Calculations with r2SCAN in the unnamed code are carried out at several values of the pressure until the lattice parameter a of CuHgAs (P4/nmm) lies within 0.004 Å of 3.822 Å. The available runs are limited to the settings 0, 1.5, 3 and 6 GPa.

The first calculation, at 0 GPa, yields 3.898 Å. It is known that pressure usually shortens the lattice parameters. With the current value too high, the appropriate next setting is therefore 3 GPa, giving 3.856 Å. Linear estimation from the last two runs suggests 5.4 GPa. Taking the nearest available setting, 6 GPa, one obtains 3.822 Å. That result lies within the tolerance, and the search is complete.